## A crystal with the target minimum direct gap among crystals that contain gallium

This section describes how I searched 9 crystals that contain gallium for a minimum direct gap of 4.0 eV (within 0.1 eV), computing the minimum direct gap for each candidate in turn with PBE in VASP. All calculations used structures that had previously been relaxed with PBEsol.

The following table lists the mean atomic mass of each candidate, which was known before the search.

| candidate | mean atomic mass (u) |
|---|---|
| ScGaN2 (R-3m) | 35.67 |
| Al3GaO6 (R-3) | 24.67 |
| Ba2YGaS5 (Cmc2_1) | 65.95 |
| GaAl3N4 (Cm) | 25.84 |
| Ga2B3P5 (Imm2) | 32.67 |
| Al2GaAs3 (Imm2) | 58.08 |
| ScGaO3 (R32) | 32.54 |
| LiGaO2 (R-3m) | 27.17 |
| Al3Ga3WO12 (R3) | 35.05 |

To choose among the candidates, I relied on earlier results for crystals that contain gallium: in these, the minimum direct gap is mostly smaller where the mean atomic mass is higher.

For the first candidate, LiGaO2, the calculation gives 4.3 eV.

Since the result exceeds the target, the next candidate has a higher mean atomic mass. I took ScGaO3 (32.54 u) and obtained 4.0 eV.

That is within the tolerance of the target, and I stopped the search at this crystal.